Finding the biaxial strain in its plane at which Bi2Te2Se (single layer) reaches a target maximum zone-centre phonon frequency without LO shift

Finding the biaxial strain in its plane at which the maximum zone-centre phonon frequency without LO shift of Bi2Te2Se (single layer) is 153.7 cm⁻¹, within 0.4 cm⁻¹, took several PBEsol calculations in VASP, which I describe below. The settings open to us are -0.8, 0, +0.8 and +1.6 %, and no other values can be run.

The first setting was 0 %, with a result of 159.2 cm⁻¹. The value was too high. A single run says nothing about the direction, so the second run went to −0.8 %, where the result was 162.1 cm⁻¹. The last two runs, joined by a straight line, point to about +1.52 %. I ran the nearest setting available, +1.6 %, which came out at 153.6 cm⁻¹. Since this lies within the tolerance, the search was complete after three runs.

Here are all the runs I just described, in the order I made them:

```
strain (%)  max. phonon at Γ, no LO shift (cm⁻¹)
0                                          159.2
−0.8                                       162.1
1.6                                        153.6
```